# Finding the thickness of a film with (11-20) faces at which HgSnCO (R3m) reaches a set band gap

Aim: find the thickness of a film with (11-20) faces at which the band gap of HgSnCO (R3m) reaches 0.96 eV, within 0.03 eV. Calculations with r2SCAN in the unnamed code answer this. These calculations start from structures relaxed with another method, PBE. The available settings are 3.6, 7.2, 10.9 and 14.5 Å. No other setting can be run.

At 14.5 Å, the first run gives 0.35 eV.

The first run used a setting at one end of the range. Its value was too low. Only settings on one side remain. The next run uses 7.2 Å. It gives 0.85 eV.

The direction was right. The next run is at 3.6 Å, further along. Result: 0.98 eV.

This matches 0.96 eV within the tolerance. The search stops after three runs.